# Finding the pressure that gives AlGa7N8 (Cm) a chosen volume per atom

This part searches for a value of the pressure that brings the volume per atom of AlGa7N8 (Cm) to 10.877 Å³. Results within 0.020 Å³ count as a match. The method is r2SCAN, and the program is VASP. The set of possible settings is 0, 2, 4, 6 and 8 GPa, and no others can be run.

The first run, at 0 GPa, gives 11.303 Å³. So far the result is too high. Since pressure lowers the volume per atom, the next setting should be 2 GPa. The run with 2 GPa gives 11.192 Å³. Following a straight line through the last two points, the target lies near 7.7 GPa. The next run is therefore at 8 GPa. It gives 10.889 Å³. The target of 10.877 Å³ is met within the tolerance. The search took three runs.